### Search among crystals that contain zirconium for a crystal with a given formation energy

Among 10 crystals that contain zirconium, we look for one with a formation energy of −0.721 eV/atom within 0.090 eV/atom, calculating candidates one at a time with PBEsol in VASP. The volume per atom of each candidate, known from earlier calculations, is listed below.

| candidate | structure | volume per atom (Å³) |
|---|---|---|
| ZrAlWC | P-3m1 | 14.8 |
| Zr2TiGeO8 | C222 | 12.6 |
| ZrTiSnPbO6 | R3m | 13.3 |
| Zr3Nb3CN5 | Cm | 11.2 |
| BaZrSi2O7 | Imma | 10.7 |
| Zr3Si3N8 | P-6 | 13.5 |
| KZrTiSnO6 | Cm | 19.8 |
| ZrHf2C3 | P2/m | 12.4 |
| Zr2TiNbSi8 | Amm2 | 15.3 |
| Zr2HfSiO8 | Pmm2 | 10.5 |

The choice uses the trend found earlier for crystals that contain zirconium: a larger volume per atom mostly comes with a higher formation energy. The search begins with Zr2HfSiO8, with a formation energy of −3.094 eV/atom. A larger volume per atom should raise the result, so Zr2TiNbSi8 (15.3 Å³) is calculated next, giving −0.664 eV/atom. The search therefore ends here, with this crystal as the one sought.